Objective: find the biaxial strain in the (001) plane at which the maximum zone-centre phonon frequency without LO shift of Sr2ZnN2 (I4/mmm) reaches 631 cm⁻¹, within 1 cm⁻¹. Method: PBE calculations in SIESTA. Only the settings -1, 0, +1 and +2 % can be run.

At 0 %, the first result is 635 cm⁻¹. The result is above the target. A second run at -1 % is needed to see which way to go, and it gives 631 cm⁻¹. The result meets the target of 631 cm⁻¹ within tolerance. The search ends after two runs.